**Finding a target effective electron mass among crystals of space group Amm2**

Question for this entry: which of the 14 crystals of space group Amm2 reaches an effective electron mass of 0.737 mₑ (within 0.040 mₑ)? Each candidate gets its own r2SCAN calculation in GPAW 26.7.0. Here is the band gap of each candidate, as known from earlier work:

| candidate | band gap (eV) |
|---|---|
| Sc2AlIn3N6 | 1.66 |
| Na2AlGaF8 | 6.61 |
| BaTi2SnO6 | 1.98 |
| Ta2NbTl3B2O12 | 2.34 |
| Li5PS4Cl2 | 3.09 |
| Sr2HfTiO6 | 2.96 |
| Zr3HfS8 | 1.17 |
| Hf2SnPbO6 | 2.69 |
| CsK3Ti2Ag4Te8 | 1.07 |
| ZnCd3Te3S | 0.44 |
| Sr3ZrHfTiO9 | 3.05 |
| K3Ta2NbB2O12 | 2.90 |
| ZrTiPb2O6 | 3.11 |
| Ga3InAs4 | 0.42 |

Among crystals of space group Amm2, a larger band gap has mostly gone with a larger effective electron mass in earlier results, so I let that guide the choice.

For ZrTiPb2O6, the first candidate, the result is 0.966 mₑ. The result is above the target, so I picked Ta2NbTl3B2O12, with a smaller band gap of 2.34 eV. Result: 0.738 mₑ. Ta2NbTl3B2O12 meets the target with 0.738 mₑ, after two runs.